Control of band gap in Mg2ZnO3 (I4/mmm) by biaxial strain in the (100) plane

At what biaxial strain in the (100) plane does the band gap of Mg2ZnO3 (I4/mmm) reach 4.44 eV, within 0.01 eV? Calculations with HSE06@PBE in GPAW are used to answer this. The structures used here had been relaxed with PBEsol in a previous step. Calculations are available only at -1, -0.5, 0, +0.5 and +1 %.

We start at 0 %, which gives 4.33 eV.

This lies below the target, and the direction is not yet known. The second run, at +1 %, gives 4.18 eV.

A straight line through the last two runs reaches the target at about -0.73 %. The nearest available setting is -0.5 %, which gives 4.39 eV.

From a linear estimate through the last two points, the target lies at about -0.86 %. The run at the nearest available setting, -1 %, gives 4.44 eV.

At -1 % the value is 4.44 eV, which meets the target of 4.44 eV. The search took four runs.